Which of 15 crystals that contain tungsten has a longitudinal speed of sound of 5.346 km/s, give or take 0.080 km/s? To answer this, we calculate the longitudinal speed of sound of one candidate after another, using HSE06 in the unnamed plane-wave code.

We can use the mean atomic mass, which is already known for all candidates, and which the table below lists.

```
candidate  structure  mean atomic mass (u)
NbWMo2         F-43m                 117.2
TaW2Mo       Heusler                 161.1
V3WSi2          Fmm2                  65.5
WB          I4_1/amd                  97.3
TiAlWC         P-3m1                  67.7
W2Si3Ge         Amm2                  87.4
TaW2Mo3       P4/mmm                 139.4
WSiGe           I4mm                  94.9
InWO4           Cmmm                  60.4
WMo3N4         P-3m1                  66.0
NbAl10W         P312                  45.5
AlRu3W2       P4/mmm                 116.3
CoW             Pmma                 121.4
WMoSiGe3        Amm2                  87.6
TaW2N3           R32                  98.4
```

We can guide the search with a trend seen in earlier results for crystals that contain tungsten: where the mean atomic mass is higher, the longitudinal speed of sound is mostly lower.

As a first candidate we take TaW2Mo, which gives 5.220 km/s.

The result lies below the target. Following the rule of thumb, we pick a crystal whose mean atomic mass is lower, namely CoW (121.4 u), and obtain 5.309 km/s.

This is close enough: CoW gives 5.309 km/s, which meets the target of 5.346 km/s. In all, we needed two runs.